This search asks which of 11 crystals of two elements has a net spin moment per atom of 0.426 μB to within 0.030 μB. Candidates are calculated one by one with BEEF-vdW, using VASP. Earlier calculations give the density of states near the Fermi level for every candidate, as listed here.

```
candidate   structure  DOS within 0.2 eV of the Fermi level (states/eV per atom)
Ni2Pt       CdI2 type                                                      1.586
CoNi          WC type                                                      1.109
Ti3Co4         I4/mmm                                                      1.058
CoPt3      Cu3Au type                                                      1.391
VO2            rutile                                                      0.536
CoNi2       CdI2 type                                                      1.265
VO2          P4_2/mnm                                                      0.538
Ti3Cu4         I4/mmm                                                      0.508
CrB2           P6/mmm                                                      0.710
VCo2             Immm                                                      1.480
FeCo        CsCl type                                                      0.786
```

For crystals of two elements, earlier results suggest that the density of states near the Fermi level and the net spin moment per atom tend to rise together. That helps in choosing which candidate to try.

1. We start with VO2 (P4_2/mnm), which gives 0.333 μB.
2. We need a higher value, so we choose FeCo with its higher density of states near the Fermi level of 0.786 states/eV per atom. It gives 2.264 μB.
3. We need a lower value, so we choose CrB2 with its lower density of states near the Fermi level of 0.710 states/eV per atom. It gives 0.431 μB.

This crystal meets the target of 0.426 μB, so the search stops after three runs.